Dependence of the maximum zone-centre vibration frequency of Be (hcp) on share of Be replaced by Hf

The share of Be replaced by Hf at which the maximum zone-centre vibration frequency of Be (hcp) reaches 632 cm⁻¹, within 30 cm⁻¹, is sought by calculations with PBEsol in VASP. Only the settings 0, 12.5, 50, 75 and 100 % are available for runs.

At 50 %, a value of 482 cm⁻¹ is obtained in the first run. A second run at 100 % is needed, because the first value is too low and one run gives no direction. It yields 140 cm⁻¹.

A straight-line estimate through the last two points gives about 28 %. The nearest available setting is 12.5 %, and it yields 627 cm⁻¹. With this, 632 cm⁻¹ is reached within the tolerance, and no further setting is tried.